## Locating a target volume per atom within a set of crystals of space group Pnma

We sought which of 13 crystals of space group Pnma has a volume per atom of 16.6 Å³, within 0.4 Å³, calculating the volume per atom one candidate at a time with PBE+D3(BJ) in VASP 6.6.1.

The following table lists the mean atomic mass, already known, for each of the candidates.

```
candidate	mean atomic mass (u)
SbSCl	63
GeF2	37
AsSI	78
CuBiS2	84
BiF3	66
P2S3	32
SbOF	52
P2Te3	89
CuSbSe2	86
K2Te3	92
CuSbS2	62
As2S3	49
P2Se3	60
```

Since earlier results for crystals of space group Pnma show that a higher mean atomic mass mostly goes with a larger volume per atom, the candidates are chosen with this in mind.

The search starts with P2Te3, which yields a volume per atom of 25.7 Å³. With the result above the target, we turned to CuSbS2, whose mean atomic mass of 62 u is lower, and found 20.1 Å³. On a linear estimate, the target should be met at a mean atomic mass near 45 u. As2S3, with a mean atomic mass of 49 u, is the nearest of the remaining crystals and gives 20.8 Å³. The result for As2S3 runs counter to the rule of thumb and lies further from the target, so the mean atomic mass does not settle the matter by itself. Being too high, this led us to a candidate with a lower mean atomic mass, namely GeF2 (37 u), for which the calculation gives 16.4 Å³. Since this lies within the tolerance, this crystal is the one that was looked for, and four runs were needed in all.